The question was which of 15 crystals of space group I-4m2 that contain phosphorus had a maximum zone-centre phonon frequency without LO shift of 336.4 cm⁻¹, within 10.0 cm⁻¹. The maximum zone-centre phonon frequency without LO shift was calculated for one candidate at a time with PET-OMat-S in UPET 0.3.1.

The mean atomic mass was already known for each candidate and is listed below.

| candidate | mean atomic mass (u) |
|---|---|
| Al3P2N | 26 |
| Al3AsP2 | 36 |
| In3SbP2 | 88 |
| SrLiGaP2 | 45 |
| AlGa2Sb2P | 73 |
| Ga2TlP3 | 73 |
| Ga2InBi2P | 117 |
| In2TlP3 | 88 |
| AlIn2P3 | 58 |
| In3As2P | 88 |
| AlGa2P2N | 40 |
| In2BP3 | 56 |
| Al2TlP3 | 59 |
| Al2InAs2P | 58 |
| Al5As3P2 | 42 |

The choice of candidates followed earlier results for crystals of space group I-4m2 that contain phosphorus, in which a higher mean atomic mass mostly came with a lower maximum zone-centre phonon frequency without LO shift. The first candidate was In2TlP3, whose maximum zone-centre phonon frequency without LO shift came out as 302.0 cm⁻¹. To raise the value, AlGa2Sb2P was calculated next, its mean atomic mass being 73 u and thus lower. The result was 338.8 cm⁻¹. The search ended here, since this was the crystal that had been sought.